At which biaxial strain in the (001) plane does Sr2ZrO4 (I4/mmm) have a volume per atom of 16.03 Å³, within 0.03 Å³? This is determined with rigid-ion Morse calculations in LAMMPS. Runs are possible only at 0, +0.8, +1.6 and +2.4 %.

Run 1 is at 0 %: 15.84 Å³. Stretching a crystal usually gives it more volume. As the value is too low, +0.8 % is the next setting to try. It gives 16.03 Å³. The target is met within the tolerance, which ends the search.